Among 10 sheets that contain iodine, we look for one with an electron affinity of 3.1 eV, to within 0.1 eV. Calculations use LDA in GPAW 26.7.0, one candidate per run. All structures used here come from a prior relaxation with r2SCAN+D3(BJ). Earlier calculations give the following values of band gap for the candidates:

```
candidate,form,band gap (eV)
HgI2,5 layers,1.14
SnPbI6,2 layers,0.74
YSbI6,single layer,2.69
BiSbS2I2,2 layers,1.49
PbI2,single layer,2.37
BiI3,2 layers,2.36
SbAsI6,single layer,2.01
ZrIN,2 layers,1.21
Mg4I5Br3,single layer,3.82
SbI3,single layer,2.15
```

The choice is guided by earlier results for sheets that contain iodine, where a larger band gap mostly went along with a smaller electron affinity. The first candidate is BiI3, with an electron affinity of 4.3 eV. The value is above the target. A larger band gap is therefore sought, and Mg4I5Br3 (3.82 eV) is calculated next, giving 2.9 eV. That's too low, so next is a crystal with a smaller band gap: YSbI6, at 2.69 eV. It gives 3.6 eV. The search ends here without a match. Going by the results so far and the rule that guided the search, the crystal we want should have a band gap between 2.69 eV and 3.82 eV, but none of the untried candidates falls in that range. The closest result came from Mg4I5Br3, at 2.9 eV.